We want to find the pressure at which TaCuAg2Te4 (P-42m) attains a mean nearest-neighbour distance of 2.5697 Å, to within 0.0030 Å. This is done with a series of calculations using r2SCANh in the unnamed code. The calculations, however, can only be carried out at 0, 1.5, 3 and 6 GPa, and at no other settings.

The first run, at 0 GPa, gives 2.6369 Å. The result up to this point is too high. It is known that pressure usually brings the atoms closer together, so the setting has to be shifted accordingly, and with 3 GPa the calculation gives 2.5943 Å. From the last two points, a straight line hits the target at about 4.7 GPa. Running at 6 GPa, as close as the settings allow, yields 2.5681 Å. Since this is within the tolerance, no further runs are needed, and the search ends after three runs.